At which strain along [1-100] under uniaxial stress does the mean nearest-neighbour distance of Ge5SnN8 (R-3m) come to 1.9667 Å, within 0.0006 Å? This is answered by PET-OMat-S calculations carried out in UPET 0.3.1. Results can be obtained at -1, 0, +1 and +2 % and at no intermediate or additional settings.

At 0 %, a value of 1.9641 Å is obtained.

It is known that stretching a crystal usually moves its atoms apart. With the current value too low, +1 % was therefore chosen next, and 1.9668 Å was obtained. With this, 1.9667 Å is matched within the tolerance after two runs, and the search is closed.